Identification of a crystal with a prescribed heat capacity at 300 K among crystals of three elements

A heat capacity at 300 K of 22.5 J/(K·mol of atoms), within 0.2 J/(K·mol of atoms), is sought among 10 crystals of three elements. For this purpose, the candidates are calculated individually with UPET at the PET-OMAD-S level.

The candidates are listed below together with their mean nearest-neighbour distance, taken from earlier calculations.

```
candidate,structure,mean nearest-neighbour distance (Å)
In3SbAs2,I-4m2,2.679
YPd2Si2,I4/mmm,2.525
AlGa2N3,P3m1,1.919
ZrNbC2,P4/mmm,2.271
BaAgSb,P6_3/mmc,3.046
Al3InAs4,R3m,2.475
Sc2Al5Rh,I4/mmm,2.828
Ga2CdS4,I-4,2.319
YNbO4,C2/c,1.953
LiBiSe2,R-3m,2.826
```

Candidates were chosen with reference to earlier results for crystals of three elements, which show that a larger mean nearest-neighbour distance mostly goes with a higher heat capacity at 300 K. The calculation for Sc2Al5Rh, chosen as the first candidate, gives 23.0 J/(K·mol of atoms). With the result above the target, LiBiSe2 is selected next for its smaller mean nearest-neighbour distance of 2.826 Å. This yields 25.0 J/(K·mol of atoms). Contrary to the expected trend, the value for LiBiSe2 lies further from the target. This shows that the mean nearest-neighbour distance is not the only relevant factor, and further candidates are calculated. As the value exceeds the target, a candidate with a smaller mean nearest-neighbour distance is chosen, namely Al3InAs4 (2.475 Å), which yields 22.7 J/(K·mol of atoms). This crystal is thus the one sought, and no further candidates were calculated. In total, three runs were made.